Search for SiGe2SnO8 (Pmmm): at what biaxial strain in the (001) plane is the mean nearest-neighbour distance equal to 1.8911 Å, within 0.0020 Å? Each run is a PBE calculation in VASP 6.6.1. Runs are available only at -1.5, -0.75, 0, +0.75 and +1.5 %.

At −1.5 %, the first run gives 1.8682 Å.

The value is too low, and stretching a crystal usually moves its atoms apart. So −0.75 % comes next. It gives 1.8798 Å.

By a straight line through the last two results, the target lies near −0.02 %. So the next run is at 0 %. It gives 1.8915 Å.

This is within the tolerance. The search ends.

For reference, the table repeats all runs in the order they were carried out.

```
strain (%)	mean nearest-neighbour distance (Å)
-1.5	1.8682
-0.75	1.8798
0	1.8915
```